Among 14 crystals that contain gallium, a crystal with a band gap of 2.3 eV is sought, within a tolerance of 0.1 eV. Each candidate is calculated in turn, with HSE06@PBE in GPAW. The structures used here are those obtained from a relaxation with PBEsol.

The mean atomic mass is already known for every candidate and is listed below.

```
candidate	structure	mean atomic mass (u)
Al2GaSb2P	Cm	66.36
Al3Ga2InAs2P4	P1	50.75
Ga5Sb2AsP2	Cm	72.90
Al5Ga3C2O8	P1	27.56
GaAlN2	Ima2	31.18
Ga6AsN5	P31m	46.94
Al2Ga2As3P	P-4m2	56.14
LiGaS2	P-3m1	35.20
Ga4InBN6	P3m1	40.71
GaInP2	Amm2	61.62
Ga8SbAs6P	Pmm2	72.50
Al2Ga2InP5	Pm	46.31
Al4Ga3InN8	Pm	34.00
ZnAlGaSe4	I-4	68.28
```

Previous results for crystals that contain gallium point to an opposing tendency, namely that a higher mean atomic mass mostly accompanies a smaller band gap. This informs the choice. The search began with Ga6AsN5. Its band gap came out as 2.0 eV. The value lies below the target. The next calculation was for Ga4InBN6, which has a lower mean atomic mass (40.71 u), and the result was 2.0 eV. Too low. Following the rule of thumb, LiGaS2 was chosen next for its lower mean atomic mass of 35.20 u, and it gave 2.3 eV. The result matches the target of 2.3 eV, so this is the crystal that was looked for. The search took three runs.